Let's find which share of N replaced by S brings the lattice parameter a of VN (NiAs type) to 2.7808 Å, within 0.0040 Å. The calculations use PBEsol in VASP. Runs exist for 0, 5.56, 12.5 and 25 %. Those are the only settings we can pick from.

We start at 0 % and get 2.7196 Å.

So the opening run was at the edge of the range, and it gave too low a value. There is no room to go further out, which means every remaining candidate is on one side. We take 12.5 % next and get 2.7788 Å.

This result is within the tolerance, which ends the search.